### Reaching a chosen density in CoRuSi4 (P4/mmm) by adjusting the pressure

Using VASP 6.6.1 at the LDA level, we search for the pressure that brings the density of CoRuSi4 (P4/mmm) to 5.66 g/cm³ within 0.02 g/cm³. Within this study, simulations are restricted to 0, 4, 8 and 16 GPa.

At 4 GPa, the initial calculation yields 5.73 g/cm³. Because pressure raises the density, a result that is too high points to 0 GPa as the next setting. This run gives 5.62 g/cm³. No setting meets the tolerance. The target of 5.66 g/cm³ lies between the results for the neighbouring settings 0 GPa and 4 GPa, yet neither is close enough. The closest is 0 GPa, with 5.62 g/cm³. A straight line between the two results reaches the target at about 1.5 GPa.